The density of states near the Fermi level of 10 films with (100) faces that contain platinum is not yet known. One with 1.26 states/eV per atom, within 0.03 states/eV per atom, is wanted. They are calculated one at a time with PBE in CP2K. Earlier calculations provide the mean nearest-neighbour distance of every candidate. The table shows them.

```
candidate           crystal structure                    film  mean nearest-neighbour distance (Å)
AlNiPtAs(100)                  Pmn2_1                   5.6 Å                               2.4060
PtSi(100)                        Pnma                   8.4 Å                               2.4060
AuPdPt3(100)                        –  8 Å, Au at the surface                               2.7102
Hf2Ti2PtSi6Ge(100)                  –  9 Å, Pt at the surface                               2.5526
Y3AuPt(100)                         –  8 Å, Pt at the surface                               2.8632
NiPtSi2(100)                   Pmn2_1                   7.0 Å                               2.3290
Pt2Si(100)                     I4/mmm                  11.9 Å                               2.4667
PtGe2(100)                       Pnnm                   5.8 Å                               2.4679
ZrPtSi2(100)                   Pmn2_1                   8.1 Å                               2.5505
PdPtGe2(100)                   Pmn2_1                   9.1 Å                               2.5032
```

Earlier results for films with (100) faces that contain platinum show that a larger mean nearest-neighbour distance mostly goes with a higher density of states near the Fermi level. This guides the choice among the candidates.

The search starts with PtSi(100), whose density of states near the Fermi level is 0.36 states/eV per atom.

That is too low. The next candidate has a larger mean nearest-neighbour distance. It is AuPdPt3(100), at 2.7102 Å, and it gives 1.39 states/eV per atom.

The result lies above the target. Next is Hf2Ti2PtSi6Ge(100), with a smaller mean nearest-neighbour distance of 2.5526 Å. It gives 0.56 states/eV per atom.

The search ends without a match. The results so far and the rule behind the search put the wanted mean nearest-neighbour distance between 2.5526 Å and 2.7102 Å. No untried candidate falls in that range. The closest result was for AuPdPt3(100), at 1.39 states/eV per atom.